We determine the biaxial strain in the (0001) plane at which the strain normal to the plane of Sb (R-3m) reaches −0.87 % within 0.20 %, using SCAN calculations in VASP 6.6.1. Calculations are available only at the following settings: -2, -1, +1 and +2 %.

An initial run at −1 % gives 0.99 %. The result so far is too high. Given that a crystal that is stretched in a plane usually gets thinner across it, +2 % is chosen next and yields −1.97 %.

The linear estimate is +0.9 %. The nearest setting, +1 %, is calculated next and gives −1.00 %. The target of −0.87 % is thus reached within tolerance after three runs.